Target: a bulk modulus of 265 GPa within 10 GPa, among 10 crystals with the fcc structure. Each candidate is calculated in turn with PBE in Quantum ESPRESSO 7.5.

Earlier calculations provide the volume per atom of every candidate, listed below.

```
candidate	volume per atom (Å³)
Rh	14.07
Re	14.99
Hf	22.55
Tc	14.48
Sn	28.09
Ag	17.85
Ti	17.40
In	27.45
Pm	34.13
Pd	15.38
```

In earlier results for crystals with the fcc structure, the bulk modulus is mostly lower where the volume per atom is larger. Candidates are chosen accordingly.

The search starts with In, whose bulk modulus comes out as 37 GPa. This is too low, so a crystal with a smaller volume per atom comes next: Rh, with 14.07 Å³. It gives 259 GPa. With the result inside the tolerance of the target, this crystal is the one sought. The search took two runs.